### Which of the crystals of space group P6_222 has the wanted shear modulus

Search among 8 crystals of space group P6_222 for a shear modulus of 138 GPa, tolerance 5 GPa. Each candidate run separately with MACE-MPA-0 in MACE.

The table lists the volume per atom for each candidate. These values come from earlier calculations.

| candidate | volume per atom (Å³) |
|---|---|
| CaSeO4 | 17.2 |
| SiO2 | 14.0 |
| Mg2Co | 17.2 |
| Mg2Pd | 19.3 |
| LaAl2C | 17.2 |
| MoSi2 | 13.5 |
| VGa2 | 15.0 |
| TiSi2 | 13.9 |

For crystals of space group P6_222, a larger volume per atom mostly goes with a lower shear modulus. That is from earlier results. We use it to pick the next candidate.

1. Run 1 is LaAl2C. Its shear modulus comes out at 14 GPa.
2. This is below the target, so a crystal with a smaller volume per atom is next: TiSi2, with 13.9 Å³. It gives 116 GPa.
3. From the last two results, a straight line points to a volume per atom of about 13.2 Å³. Ran MoSi2 (13.5 Å³): 174 GPa.

Search stopped. The results so far and the search rule say the wanted crystal should have a volume per atom between 13.5 Å³ and 13.9 Å³. No untried candidate falls in that range. Closest result: TiSi2, with 116 GPa.